The aim of this search is a density of states near the Fermi level of 0.509 states/eV per atom within 0.020 states/eV per atom among 14 crystals that contain tantalum. The density of states near the Fermi level of each candidate was calculated individually with r2SCAN in GPAW. All calculations used structures that had previously been relaxed with PBE.

The mean atomic mass of each candidate is already known and is listed in the following table.

| candidate | structure | mean atomic mass (u) |
|---|---|---|
| TaNbC2 | P4/mmm | 74.47 |
| TaAl2Pt | I4/mmm | 107.50 |
| ZrTaGe2 | Immm | 104.36 |
| TaV | Cmmm | 115.95 |
| TiTaAl2 | I4/mmm | 70.70 |
| TaSi2 | I4/mmm | 79.04 |
| Ta2N | CdI2 type | 125.30 |
| TiTaSi4 | F222 | 56.86 |
| TaNbC2 | P-6m2 | 74.47 |
| Hf3TaNbMn | R3m | 144.04 |
| Ta2PtWSi4 | Pm | 106.64 |
| Zr2TiTaSi4 | Pmm2 | 65.45 |
| Ti3TaSi3Ge | Pm | 60.18 |
| TaMo | Cmmm | 138.45 |

For crystals that contain tantalum, earlier calculations show that the density of states near the Fermi level mostly rises with the mean atomic mass: a higher mean atomic mass usually comes with a higher density of states near the Fermi level. This guided my choice. Starting with TaV, I obtain 1.644 states/eV per atom. To bring the result down, I turned to TiTaSi4, which has a lower mean atomic mass of 56.86 u. Its result is 0.247 states/eV per atom. The last two results, joined by a straight line, point to a mean atomic mass of about 67.94 u. Among those left, Zr2TiTaSi4 is closest, at 65.45 u. It yields 0.500 states/eV per atom. This crystal is therefore the one I was looking for.